**Finding the biaxial strain in the (001) plane at which BiSbO4 (Cmmm) reaches a chosen minimum direct gap**

For BiSbO4 (Cmmm), the task is to find the biaxial strain in the (001) plane at which the minimum direct gap comes to 1.631 eV, give or take 0.006 eV. The runs were done with LDA in CP2K 2026.2. Keep in mind that we can only run the calculations at -1.6, -0.8, 0, +0.8 and +1.6 %, so the answer has to be one of those settings.

At 0 %, the starting point, the result is 1.605 eV. That is too low, and one run alone does not tell which way to go, so the second run is at +1.6 %. It gives 1.646 eV. From the last two runs, a linear estimate gives about +1.01 %. Taking the nearest available setting, +0.8 %, the result is 1.631 eV. That is close enough to 1.631 eV, so no further runs were needed.